**Selecting among crystals of three elements by shear modulus**

Which of 10 crystals of three elements has a shear modulus of 39.0 GPa, within 3.0 GPa? The candidates were calculated one at a time with PET-OMAD-S in UPET 0.3.1 to answer this. The table below lists the mean nearest-neighbour distance of each candidate, as known from earlier calculations.

\begin{tabular}{lrr}
\hline
candidate & structure & mean nearest-neighbour distance (Å) \\
\hline
B4SbP3 & P-43m & 2.014 \\
Lu4Se3S & Pm-3m & 2.759 \\
In2CuSn2 & I4/mmm & 2.993 \\
Al6As5P & Cm & 2.421 \\
WMoO5 & Amm2 & 1.896 \\
ZrIn3N4 & Pm-3m & 2.327 \\
BaSrAl8 & C2/m & 2.805 \\
Rb4I3F & Pm-3m & 3.537 \\
TaVSe5 & P-1 & 2.441 \\
LaRu2Si2 & I4/mmm & 2.546 \\
\hline
\end{tabular}

Among crystals of three elements, a larger mean nearest-neighbour distance has mostly gone along with a lower shear modulus in earlier results, which served as a guide in this search.

1. The first calculation, for Lu4Se3S, gives a shear modulus of 16.9 GPa.
2. As the result falls short of the target, TaVSe5, with a smaller mean nearest-neighbour distance of 2.441 Å, is calculated next and gives 37.0 GPa.

This crystal meets the target within the tolerance and ends the search.